Tuning the band gap of BaSrZrHfO6 (Pmmm) by pressure

This entry seeks the pressure at which BaSrZrHfO6 (Pmmm) has a band gap of 6.01 eV. A deviation of 0.01 eV is accepted. The runs use PBE0@PBE in GPAW. Before these calculations, all structures were relaxed with PBEsol. Only the settings 0, 2.5, 5, 7.5 and 10 GPa are available for runs.

A first calculation at 2.5 GPa yields 5.99 eV. This is too low. One run does not show which way to go. A second run at 0 GPa gives 5.97 eV.

By a linear estimate, the target lies near 5.0 GPa. The next run uses 5 GPa, which is nearest. It gives 6.02 eV. The tolerance is met. The search is complete after three runs.